## Screening crystals that contain arsenic by basal-plane lattice thermal conductivity at 300 K

I am looking for a crystal among 14 crystals that contain arsenic whose basal-plane lattice thermal conductivity at 300 K is 48 W/(m K), within 3 W/(m K). Each candidate is calculated in turn with PET-OMat-S in UPET. Below, the candidates are listed with their transverse speed of sound, taken from earlier calculations.

```
candidate    structure  transverse speed of sound (km/s)
Al5SbAs3P          R3m                             3.253
AlBAs2           P-4m2                             3.792
Al4CdAs4Te         R3m                             2.717
Al2InSb2As       I-4m2                             2.385
B2SbAs           P-4m2                             4.074
CaMg2AsP          P3m1                             3.643
Al4CdAs4Se         R3m                             2.886
AlIn5Sb3As3       P3m1                             1.987
Al3As2P          I-4m2                             3.615
In3AsP2          I-4m2                             2.449
Al4AsP3           P3m1                             4.085
AlGa2AsP2        I-4m2                             3.407
Al3GaIn2As6       P3m1                             2.690
AlGa2As2P        I-4m2                             3.120
```

For crystals that contain arsenic, earlier results suggest that a higher transverse speed of sound mostly goes with a higher basal-plane lattice thermal conductivity at 300 K, and the choice of candidates follows this.

Starting with AlGa2As2P, the basal-plane lattice thermal conductivity at 300 K is 38 W/(m K). Since the value is too low, a higher transverse speed of sound is needed. AlGa2AsP2 has 3.407 km/s and gives 28 W/(m K). The result for AlGa2AsP2 moved away from the target, against the rule of thumb, so transverse speed of sound is not all that matters. The search continues. Since the value is too low, a higher transverse speed of sound is needed. Al3As2P has 3.615 km/s and gives 50 W/(m K). So this is the crystal that fits the target of 48 W/(m K). The search ends after three runs.